**Screening crystals that contain silicon for a target mean nearest-neighbour distance**

Question: which of 12 crystals that contain silicon has a mean nearest-neighbour distance of 1.7699 Å, within 0.0300 Å? The mean nearest-neighbour distance is calculated for one candidate at a time with revPBE in SIESTA 5.4.2. The mean atomic mass is already known for each candidate:

```
candidate,structure,mean atomic mass (u)
HfSiGe,F222,93.1
ZrSi3O8,R3m,25.3
Ni4RuSi10,R-3m,41.1
NiIrSi,P6_3/mmc,93.0
ZrHfCo4Si4,Cmmm,61.8
SiO2,I4_1/amd,20.0
MoSi2,P6_222,50.7
CoNiSiGe,Pmn2_1,54.6
ZrSi5Ge5C,Cm,50.6
NiPt3Si2Ge2,Pm,105.7
Ni2PtRuSi4,Pm,65.7
Nb4SiCN2,I4/mmm,55.0
```

For crystals that contain silicon, mean atomic mass and mean nearest-neighbour distance have mostly risen together in earlier results: a higher mean atomic mass, a larger mean nearest-neighbour distance. Candidates are picked accordingly.

The first candidate, NiPt3Si2Ge2, gives 2.4378 Å. A lower mean atomic mass should lower the result. Candidate ZrSi5Ge5C (50.6 u) gives 2.2871 Å. Since the value is above the target, SiO2 follows, with its lower mean atomic mass of 20.0 u. It gives 1.7772 Å. This crystal is the one sought. Search complete.